## Tuning the density of SnC (P6_3mc) by biaxial strain in the (0001) plane

At which biaxial strain in the (0001) plane does the density of SnC (P6_3mc) come to 6.42 g/cm³, to within 0.01 g/cm³? Calculations with SevenNet-0 in SevenNet are used to find out. Runs are limited to 0, +1, +2 and +3 %.

At +3 %, the calculated value is 6.34 g/cm³.

The current result is too low. Since stretching a crystal usually lowers its density, the next run uses +2 %, on the side this indicates. It gives 6.43 g/cm³.

The deviation from the target is within the tolerance, which ends the search.

Interpolated between the calculated settings, the point at which the value equals 6.42 g/cm³ lies at about +2.11 %.